At which biaxial strain in the (0001) plane does the mean nearest-neighbour distance of NbW2CN2 (P-6m2) come to 2.167 Å, within 0.001 Å? This was answered with PET-OMAD-S calculations in UPET. Runs were possible only at -2.4, -1.6, -0.8 and 0 %.

The search started at 0 %, which gave 2.184 Å. It is known that stretching a crystal usually moves its atoms apart. Because the current value was too high, -1.6 % was chosen next. It gave 2.172 Å.

From a straight line through the last two points, the target lay at about -2.27 %. A run at the nearest available setting, -2.4 %, returned 2.166 Å. The tolerance was met at this point, and the search for 2.167 Å was complete.